At which thickness of a film with (100) faces does the electron affinity of CuSbS2 (Pnma) come to 4.898 eV, within 0.006 eV? This is answered by PBEsol calculations carried out in GPAW. The settings available for runs are limited to 6, 9, 12 and 15 Å.

Starting at 9 Å, the result is 4.827 eV. Since the result is too low and one run does not show the direction, 12 Å is tried next. The result is 4.860 eV. The last step went the right way but not far enough, so 15 Å is tried next. It gives 4.897 eV. With this, 4.898 eV is matched within the tolerance after three runs, and the search is closed.